The goal is a crystal with a Fermi velocity of 8.14 ×10⁵ m/s, within 0.40 ×10⁵ m/s, from among 8 crystals of space group I4mm. Each candidate is computed separately using PBEsol in Quantum ESPRESSO.

Values of the volume per atom from earlier calculations are given below for all candidates.

| candidate | volume per atom (Å³) |
|---|---|
| NiMoGe | 13.153 |
| AlCuAg | 14.083 |
| MnFeCo | 11.055 |
| GaCuAg | 14.378 |
| NiCuRu | 11.789 |
| TiTaMo | 16.258 |
| SnP | 21.662 |
| InCuAg | 16.351 |

The choice is guided by earlier results for crystals of space group I4mm. In these, a larger volume per atom mostly accompanies a higher Fermi velocity.

Starting with NiCuRu, the result is 2.85 ×10⁵ m/s.

The value lies below the target. Next comes TiTaMo, which has a larger volume per atom, namely 16.258 Å³, and gives 3.21 ×10⁵ m/s.

This is too low, so a crystal with a larger volume per atom is next: SnP, with 21.662 Å³. It gives 13.64 ×10⁵ m/s.

The result exceeds the target. The next candidate should have a smaller volume per atom, and InCuAg, at 16.351 Å³, is chosen. It yields 11.84 ×10⁵ m/s.

The search yields no result. By the rule of the search and the values obtained so far, the required volume per atom is between 16.258 Å³ and 16.351 Å³. The candidates not yet tried all fall outside this range. The closest value, 11.84 ×10⁵ m/s, belongs to InCuAg.